At which biaxial strain in the (0001) plane does the density of ZrHfSeC (R3m) reach 9.71 g/cm³, within 0.03 g/cm³? Calculations with PBEsol in VASP 6.6.1 answer this. The settings open to calculation are -2.4, -1.2, 0, +1.2 and +2.4 %, and no others.

The search starts at 0 %, with a result of 9.41 g/cm³. The value so far is too low. Since stretching a crystal usually lowers its density, the next run uses -2.4 %, which gives 9.70 g/cm³. This meets the target within the tolerance. The search ends after two runs.